Which of 11 crystals of three elements has an electronic permittivity of 8.221, within 0.300? Candidates are calculated one after another with PBEsol, run in VASP 6.6.1. The candidates and their band gap, taken from earlier calculations:

```
candidate  structure  band gap (eV)
GaBP2             Cm            0.8
NaBiF6         Fm-3m            2.9
YAlS3           R-3c            1.3
KHF2            R-3m            6.7
Sr3PbTe4       Pm-3m            1.3
ZrTiO4         F-43m            3.9
ZrTiO4        Pmc2_1            2.8
GaB3N4         P-43m            3.6
ZrSiO4      P2_12_12            3.1
Cd2HgF6        P-3m1            1.8
CaMg3Se4       Pm-3m            1.5
```

Earlier results for crystals of three elements show that those with a larger band gap mostly have a lower electronic permittivity. This was used to guide the choice.

The first candidate is ZrTiO4 (Pmc2_1), with an electronic permittivity of 3.819. The value lies below the target. A smaller band gap is therefore sought, and GaBP2, at 0.8 eV, gives 10.872. From a straight line through the two latest results, a band gap of about 1.6 eV is expected to meet the target. CaMg3Se4, with 1.5 eV, is nearest among the remaining ones. Result: 6.671. The result is too low, so a crystal with a smaller band gap is taken next: YAlS3, with 1.3 eV. It gives 8.257. This crystal matches the target, so the search is stopped. Total: four runs.